Which of the 9 crystals of space group Pm-3m that contain boron has a bulk modulus of 171.8 GPa, within 6.0 GPa? To answer this, candidates were calculated one after another with MACE-MPA-0 in MACE. The table below gives the mean nearest-neighbour distance of every candidate as known from previous calculations.

```
candidate  mean nearest-neighbour distance (Å)
Sc3InB                                   2.518
CaB6                                     1.855
B4P3N                                    2.123
LaB6                                     1.871
YB6                                      1.836
PrB6                                     1.869
GdNi3B                                   2.186
Li3InB                                   2.348
Mg3InB                                   2.488
```

The selection relied on a trend seen in earlier results for crystals of space group Pm-3m that contain boron, in which a larger mean nearest-neighbour distance usually accompanies a lower bulk modulus.

1. The search started with Mg3InB, yielding 56.1 GPa.
2. Since the value was too low, LaB6 was calculated next, its mean nearest-neighbour distance of 1.871 Å being smaller. The result was 202.1 GPa.
3. To lower the value, a candidate with a larger mean nearest-neighbour distance was selected. B4P3N, with 2.123 Å, gave 170.7 GPa.

As the value lies within the tolerance, this is the crystal sought, found after three runs.